Search for ZnS (zinc blende): at what biaxial strain in the (001) plane is the mean nearest-neighbour distance equal to 2.3479 Å, within 0.0010 Å? Each run is a Stillinger-Weber calculation in LAMMPS. Runs are available only at -1.2, 0, +1.2 and +2.4 %.

The search starts at 0 %. The result is 2.3409 Å. The value so far is too low. Since stretching a crystal usually moves its atoms apart, the next setting is +2.4 %. It gives 2.3563 Å.

A straight line through the last two runs reaches the target at about +1.1 %. The nearest setting available is +1.2 %. It gives 2.3482 Å. 2.3482 Å at +1.2 % is close enough to 2.3479 Å. The search ends after three runs.